At which strain along [11-20] under uniaxial stress does the volume per atom of ZnS (wurtzite) reach 19.855 Å³, within 0.009 Å³? Stillinger-Weber calculations in LAMMPS are used to find out. Runs are available only at 0, +0.8, +1.6 and +2.4 %.

The first run, at 0 %, gives 19.749 Å³. The last result is too low. Given that stretching a crystal usually gives it more volume, the search continues with +1.6 %. The result there is 19.836 Å³. The change was in the right direction but too small. Going further, to +2.4 %, gives 19.883 Å³. Neither +1.6 % nor +2.4 % gives a result within the tolerance, although the target of 19.855 Å³ falls between them. These are neighbouring settings, so no other choice remains. The closest result is 19.836 Å³, for +1.6 %, and a straight line between the two points reaches the target at about +1.92 %.